Choice of share of Hg replaced by Zn for a target density in CdHg3Te4 (P-43m)

At what share of Hg replaced by Zn does CdHg3Te4 (P-43m) have a density of 7.0 g/cm³, to within 0.1 g/cm³? I find out with calculations in VASP, using PBEsol. Calculations can be done at 0, 33.3, 66.7 and 100 % and at no other settings.

I start at 66.7 % and obtain 6.4 g/cm³. The value is below the target. A single run does not tell me the direction, so I try 100 % next and get 5.8 g/cm³.

The linear estimate through the last two points is 33 %. Taking the nearest available setting, 33.3 %, I obtain 6.9 g/cm³. This is within the tolerance, so I stop here.